Worked exercise: from a list of 9 gold-doped crystals, identify one with a change in volume per atom of -0.46 %, give or take 0.10 %. The calculations use PBEsol in Quantum ESPRESSO and are done one by one. For each candidate the distance to the site's neighbours has been calculated before, and the values are listed in the table.

\begin{tabular}{lrrr}
\hline
candidate & crystal structure & defect & mean distance to neighbours (Å) \\
\hline
Cd & hcp & Au-doped, cell of 36 atoms & 3.04 \\
Zn2Cd4Se5S & P3m1 & Au-doped, cell of 36 atoms & 2.57 \\
Li2CuO2 & Immm & Au-doped, cell of 25 atoms & 2.02 \\
Cu2HgSiTe4 & I-42m & Au-doped, cell of 40 atoms & 2.71 \\
PbS & rock salt & Au-doped, cell of 32 atoms & 2.96 \\
Ni & fcc & Au-doped, cell of 27 atoms & 2.52 \\
Mg3InAg4 & R-3m & Au-doped, cell of 32 atoms & 3.03 \\
Cu2Sb & P4/nmm & Au-doped, cell of 24 atoms & 2.76 \\
CdS & R3m & Au-doped, −0.75\% biaxial strain in the (111) plane, cell of 32 atoms & 2.45 \\
\hline
\end{tabular}

In earlier results for gold-doped crystals, those with a larger distance to the site's neighbours have mostly had a smaller change in volume per atom, so we choose candidates with this in mind.

The first candidate is Au-doped Ni, whose change in volume per atom comes out at 2.51 %. To bring the value down, we move to Au-doped Cd, whose distance to the site's neighbours of 3.04 Å is larger. Its result is -1.10 %. A straight line through the last two results puts the target at a distance to the site's neighbours of about 2.95 Å. Of the candidates left, Au-doped PbS (2.96 Å) comes nearest, and it gives -0.48 %. With this result we have found the crystal sought, and the search ends.